Searching among crystals that contain nitrogen for a target minimum direct gap

The task is to find, among 10 crystals that contain nitrogen, a crystal whose minimum direct gap is 2.65 eV to within 0.07 eV. Candidates are computed one by one with HSE06 in VASP. The crystal structures had been relaxed beforehand with a different method, PBE.

The candidates and their known mean atomic masses are as follows.

```
candidate,mean atomic mass (u)
Ti3Sn3N8 (P-6),44
ScN (P6_3/mmc),29
Sc3AlN4 (P-6m2),27
YScGaN3 (P3m1),41
ScAl3B2N6 (P3m1),19
YBe2N2Cl (P-6m2),28
GaSbN2 (P3m1),55
Sr6GaN5 (P6_3/mcm),55
Sc3GaIn2N6 (R3),43
ScAl2InN4 (P3m1),34
```

Among crystals that contain nitrogen, a higher mean atomic mass has mostly gone together with a smaller minimum direct gap in earlier results, and we use this to choose.

The first candidate is Sr6GaN5, with a minimum direct gap of 1.19 eV. Too low. The next candidate, ScAl2InN4, has a lower mean atomic mass (34 u) and gives 2.72 eV. The search is therefore over: this crystal meets the requirement.